We screen 15 crystals of space group P2/m that contain copper for a maximum zone-centre phonon frequency without LO shift of 296.52 cm⁻¹, within 3.00 cm⁻¹, calculating one candidate after another with EAM in LAMMPS 22 Jul 2025.

The table lists the volume per atom of the candidates, taken from earlier calculations.

```
candidate  volume per atom (Å³)
Co2CuAg                  13.073
CoCuAg2                  14.596
Ni3CuPt2                 11.936
Ti3Al2Cu                 16.441
CoNi2Cu                  11.168
Co2CuAg3                 14.478
Cu2AgPt                  13.646
CoCuPt2                  12.862
Ni3Cu5                   11.632
Co3Cu5                   11.539
Co2Cu                    11.341
Fe2CoCu                  11.582
Co3Ni4Cu                 11.097
NiCu2Ag                  13.339
AlCu2Ag                  14.685
```

In crystals of space group P2/m that contain copper, earlier results link a larger volume per atom mostly to a lower maximum zone-centre phonon frequency without LO shift. This trend guides which candidate comes next. CoCuAg2 comes first and gives 231.79 cm⁻¹. Since the value falls short of the target, CoNi2Cu follows, with a smaller volume per atom (11.168 Å³) and a result of 316.17 cm⁻¹. Linear estimation from the last two results suggests a volume per atom near 11.966 Å³. Among the remaining crystals, Ni3CuPt2 with 11.936 Å³ is closest and gives 273.80 cm⁻¹. By a straight line through the two latest results, the target lies near a volume per atom of 11.524 Å³. Co3Cu5, at 11.539 Å³, is nearest and gives 297.58 cm⁻¹. The result meets the target of 296.52 cm⁻¹ within tolerance, and the search ends with this crystal after four runs.